At which strain along [010] under uniaxial stress does TaNb2VO10 (Pm) have a mean nearest-neighbour distance of 1.8269 Å? Tolerance 0.0007 Å. Runs use r2SCAN in VASP. Settings are limited to -2, -1, 0, +1 and +2 %. Other values cannot be run.

First calculation at 0 % gives 1.8236 Å. So far the value is too low. We know that stretching a crystal usually moves its atoms apart. That points to +2 %, which gives 1.8306 Å. A line through the last two points hits the target near +0.9 %. Closest option is +1 %. Got 1.8270 Å. That is within the tolerance. We stop here.

Run list, oldest first:

```
strain (%),mean nearest-neighbour distance (Å)
0,1.8236
2,1.8306
1,1.8270
```